### Pressure as a handle on the lattice parameter c of MgTe (P6_3mc)

Let's find, for MgTe (P6_3mc), the pressure at which the lattice parameter c is 14.625 Å, allowing 0.030 Å either way. The calculations are done with PBE in VASP. Our options for the calculation are 0, 1.5, 3 and 4.5 GPa. Any answer has to be one of these.

First we try 0 GPa, which gives 15.009 Å. With the value too high, and given that pressure usually shortens the lattice parameters, the next setting to try is 1.5 GPa. It gives 14.806 Å. Put a straight line through the last two results and it crosses the target around 2.8 GPa. The closest setting on offer is 3 GPa, which gives 14.635 Å. That is within the tolerance, so we stop.